## Matching a desired minimum direct gap within a set of crystals of space group I-4m2 that contain sulfur

Which of 8 crystals of space group I-4m2 that contain sulfur reaches a minimum direct gap of 1.35 eV, within 0.05 eV? To answer this, I computed the minimum direct gap of one candidate at a time with PBEsol+D3 in SIESTA 5.4.2. Table 1 lists the formation energy of each candidate, taken from earlier calculations.

| candidate | formation energy (eV/atom) |
|---|---|
| Cd3Te2S | -0.371 |
| Cd2HgSe2S | -0.471 |
| Mg3Te2S | -1.020 |
| Cd5TeSe2S2 | -0.519 |
| Cd2HgS3 | -0.659 |
| MgCd2S3 | -1.025 |
| Mg2HgSe2S | -0.970 |
| Zn2HgSe2S | -0.508 |

Among crystals of space group I-4m2 that contain sulfur, a higher formation energy has in earlier calculations mostly gone together with a smaller minimum direct gap, and I relied on this to choose the next candidate. I started the search with Zn2HgSe2S, whose minimum direct gap came out as 0.61 eV. Since the result is below the target, the next candidate was Cd2HgS3, with a lower formation energy of -0.659 eV/atom. This gave 0.66 eV. That is too low. Moving to a lower formation energy, I calculated Mg2HgSe2S, whose formation energy is -0.970 eV/atom, and found 1.27 eV. Drawing a straight line through the two most recent points, I expect the target at a formation energy of roughly -1.011 eV/atom. I therefore calculated Mg3Te2S, whose formation energy of -1.020 eV/atom is the closest left, and obtained 2.27 eV. After four runs, the search ends without a match. The results so far, together with the rule that guided the search, place the wanted crystal at a formation energy between -1.020 eV/atom and -0.970 eV/atom, yet none of the untried candidates falls in that interval. The closest value I obtained was 1.27 eV, for Mg2HgSe2S.